At which share of Ta replaced by Nb does the density of Ta5VN6 (P-6) come to 9.01 g/cm³, within a tolerance of 0.30 g/cm³? To answer this, a series of BLYP calculations was run in SIESTA 5.4.2. Calculations are available only at 0, 20, 60, 80 and 100 %, so the answer can be given only in terms of these settings.

A first calculation at 80 % gives a value of 8.14 g/cm³. With the value too low and only one point available, it is unclear which way the setting should move, so a further run is made at 100 %, where the result is 7.09 g/cm³. A straight line through the last two runs reaches the target at about 63 %. The nearest available setting is 60 %, which gives 9.17 g/cm³. With this value inside the tolerance, the search is complete, having taken three runs in total.